Among 11 crystals of space group P2/m that contain oxygen, the task is to find one with a transverse speed of sound of 2.699 km/s, within 0.100 km/s. The transverse speed of sound is calculated with MACE-MPA-0+D3(BJ) in MACE, one candidate at a time.

Below is a table of the candidates and their known mean atomic mass.

```
candidate	mean atomic mass (u)
GaInCu2O4	47.0
BaSrBi4O12	69.6
Al2GaInCu4O8	38.8
SrCaLi8B4O12	16.1
Si3SnO8	27.6
Mg4GeSnO8	29.8
Si3GeO8	23.7
BaSrP4O12	30.0
HfGeSn2O8	51.4
BaSrAs4O12	39.8
LiCu7O4	43.0
```

Earlier results for crystals of space group P2/m that contain oxygen show that those with a higher mean atomic mass mostly have a lower transverse speed of sound. This guides the choice of candidates. A first calculation for BaSrAs4O12 gives a transverse speed of sound of 3.317 km/s. That is too high. A candidate with a higher mean atomic mass is needed, so GaInCu2O4 (47.0 u) comes next and gives 2.698 km/s. That value is close enough to 2.699 km/s, so this crystal is the one sought, found after two runs.